The aim is to establish, by LDA calculations in SIESTA 5.4.2, the strain along [1-100] under uniaxial stress at which the volume per atom of Ti2Ta2NbC5 (R3m) equals 10.361 Å³ to within 0.010 Å³. Calculations can only be run at the following settings: -3, -2, -1 and 0 %.

The first run, at -2 %, gives 10.286 Å³. It is known that stretching a crystal usually gives it more volume. As the present value is too low, the next run uses -1 %, which returns 10.341 Å³. The last step went the right way but not far enough, so the next run was at 0 %. It gives 10.396 Å³. The target of 10.361 Å³ falls between the results for the neighbouring settings -1 % and 0 %. Neither is within tolerance, so the search closes with no setting found. The best available is -1 % at 10.341 Å³, and a straight-line estimate puts the target near -0.6 %.